Our target is a formation energy of -2.2157 eV/atom for Li3AlGa2O6 (C2/m), within 0.0600 eV/atom, and the setting to vary is the share of O replaced by S. Each run is a SevenNet-0 calculation in SevenNet 0.13.0. Any answer has to come from a short list, since runs are available at 0, 16.7, 83.3 and 100 % and nowhere in between.

Starting at 16.7 %, we obtain -1.9486 eV/atom. Too high, then. Since one result says nothing about the direction of change, a further run follows at 0 %, producing -2.2461 eV/atom. That is within the tolerance, so the search stops here. If we interpolate between the runs, the setting for exactly -2.2157 eV/atom is about 1.7 %.